This search looks for the share of Se replaced by S that gives PtSeO (P3m1) a mean nearest-neighbour distance of 2.305 Å, within 0.007 Å. All runs use rVV10 in the unnamed plane-wave code. The available settings are 0, 25, 50, 75 and 100 %. No others can be run.

Run 1, at 50 %: 2.275 Å. Below target. With one point the trend is unknown, so 0 % is tried next. Result: 2.326 Å. Drawing a straight line through the two latest runs points to about 21 %. So the next run is at 25 %, which gives 2.293 Å. The target 2.305 Å lies between the results for 0 % and 25 %. These two are neighbours among the available settings. Both results are outside the tolerance. The closest is 25 %, at 2.293 Å. Linear interpolation puts the target at about 16 %.